The goal is to find the biaxial strain in the (0001) plane at which the density for WMoS4 (P-6m2) comes to 6.283 g/cm³, within 0.030 g/cm³. I ran PBE+D3(BJ) calculations in GPAW at several settings. Only -2.4, -1.2, 0, +1.2 and +2.4 % are available as settings for the runs, so intermediate values can't be checked directly.

I started at 0 % and got 6.516 g/cm³.

The current value is too high, and stretching a crystal usually lowers its density. That makes +1.2 % the sensible next step. It gave 6.388 g/cm³.

A straight-line fit to the last two runs points to about +2.2 %. The nearest setting is +2.4 %, with a result of 6.263 g/cm³.

Good enough, as it's inside the tolerance, and the search ends there.